Which biaxial strain in the (010) plane gives TiSi2 (Fddd) a strain normal to the plane of −0.37 %, within 0.04 %, is the question here, and calculations with r2SCAN in the unnamed code settle it. Only the settings -3, -1.5, +1.5 and +3 % enter the calculations, so the answer must come from among them.

The first run, at −3 %, gives 0.43 %. The current result is too high, and a crystal that is stretched in a plane usually gets thinner across it. The next run therefore uses +1.5 % and yields −0.18 %. A linear estimate places the target at about +2.9 %. Taking the nearest available setting, +3 %, we obtain −0.36 %. The value now falls within the tolerance, which ends the search after three runs.